At which biaxial strain in the (010) plane does the volume per atom of V2CdO6 (C2/m) come to 11.87 Å³, within 0.03 Å³? The question was answered with PBEsol calculations carried out in GPAW. Runs are available at 0, +1, +2 and +3 % and at no other settings, which means the setting in question can only be one of these.

A first calculation at 0 % yields 11.78 Å³. It is known that stretching a crystal usually gives it more volume. With the current value too low, this pointed the search toward +2 %, and the run there gave 12.11 Å³.

From a straight line through the last two runs, the target should be reached at about +0.5 %. The next run is therefore made at +1 %, the nearest setting available, and gives 11.94 Å³. No available setting met the tolerance. The target 11.87 Å³ lies between the results for 0 % and +1 %, which are neighbours among the settings, but neither came close enough. The nearer of the two is +1 %, at 11.94 Å³, and a straight line between the two results reaches the target at about +0.6 %.